At which biaxial strain in the (0001) plane does the volume per atom of La2AlFeO6 (R-3) reach 11.599 Å³, within 0.020 Å³? We answered this with calculations using PBE in the unnamed plane-wave code. Calculations are available only at -1.5, -0.75, 0, +0.75 and +1.5 %, so the answer is limited to these settings.

Starting at 0 %, we obtain 11.829 Å³. So far the result is too high. Because stretching a crystal usually gives it more volume, the search continued with −1.5 % and obtained 11.590 Å³. The target, 11.599 Å³, is thus reached within the tolerance after two runs, and the search ends. Interpolated between the calculated points, the value would be exactly 11.599 Å³ at around −1.444 %.